The task is to find, among 9 crystals with the zinc-blende structure, a crystal with an elastic constant C12 of 54.96 GPa, give or take 0.70 GPa. We compute the candidates one by one with rSCAN in GPAW. The table lists the mean nearest-neighbour distance of each candidate from earlier calculations.

| candidate | mean nearest-neighbour distance (Å) |
|---|---|
| CuI | 2.62 |
| AgCl | 2.59 |
| InP | 2.55 |
| InAs | 2.64 |
| CuBr | 2.46 |
| GaP | 2.37 |
| CuCl | 2.32 |
| AlSb | 2.67 |
| AlAs | 2.46 |

For crystals with the zinc-blende structure, those with a larger mean nearest-neighbour distance mostly have a lower elastic constant C12. We use this to choose the next candidate.

1. First candidate: InP, with 53.48 GPa.
2. Since the result is too low, the next candidate has a smaller mean nearest-neighbour distance: AlAs, at 2.46 Å, giving 55.42 GPa.

AlAs gives 55.42 GPa, close enough to 54.96 GPa. Total: two runs.